Search over biaxial strain in the (001) plane for a chosen mean nearest-neighbour distance of Th3Tl5 (Cmcm)

Calculations with r2SCAN in the unnamed plane-wave code are used to find the biaxial strain in the (001) plane at which Th3Tl5 (Cmcm) has a mean nearest-neighbour distance of 3.169 Å, within 0.001 Å. Only the settings -0.5, 0, +0.5 and +1 % are supported for runs.

At 0 %, the first run yields 3.166 Å. It is known that stretching a crystal usually moves its atoms apart. As the value so far is too low, +0.5 % is the appropriate next setting. It yields 3.169 Å. The result matches the target 3.169 Å within the tolerance, so no further runs are needed.